Problem: at which pressure does the lattice parameter a of Sc3InO6 (Pm) reach 5.9549 Å, within 0.0040 Å? Calculations with rev-vdW-DF2 in CP2K answer this. Runs can be done only at 0, 2, 4 and 8 GPa.

To begin, 0 GPa is tried, giving 5.9955 Å. Next step: 4 GPa, chosen because the value is too high and pressure usually shortens the lattice parameters. This run gives 5.9524 Å. This is within the tolerance, so the search ends here. For exactly 5.9549 Å, interpolation between the runs suggests about 3.77 GPa.